# Which of the crystals that contain indium has the band gap we want

Here we have 16 crystals that contain indium, and we want the one whose band gap is 1.18 eV, give or take 0.07 eV. The band gap of each candidate gets calculated with HSEsol in VASP, one after the other. These calculations start from structures relaxed earlier with another method, namely PBE+D3(BJ). Already known for each candidate is its mean atomic mass, shown below.

```
candidate	mean atomic mass (u)
InSb3Te3Se3 (Cm)	109.98
AlInTe3 (Cm)	104.92
In2Te3 (Imm2)	122.49
GaIn3Se3S (Cm)	85.39
InSb3Te6 (Cm)	124.57
In2S3 (R-3m)	65.16
InSe (P-6m2)	96.90
AlInSe3 (Cm)	75.74
InCuBr4 (C2/m)	83.00
In2Se3 (P3m1)	93.31
Ga5In3Te3Se5 (P3m1)	91.92
AlGa2InSe4 (P3m1)	74.64
InTe (P6_3/mmc)	121.21
GaInSeS (P-3m1)	73.89
Ga2In2Se3S (P3m1)	79.76
AlInS3 (Cm)	47.60
```

Earlier results for crystals that contain indium show that those with a higher mean atomic mass mostly have a smaller band gap, so we use that to choose. The first candidate is GaInSeS, and it gives 1.38 eV. The value is too high. A crystal with a higher mean atomic mass is taken next, Ga2In2Se3S (79.76 u), and gives 1.28 eV. From a straight line through the last two results, we'd want a mean atomic mass around 85.63 u. That points to GaIn3Se3S (85.39 u), with a result of 1.15 eV. Here we have it: this crystal is the one we wanted.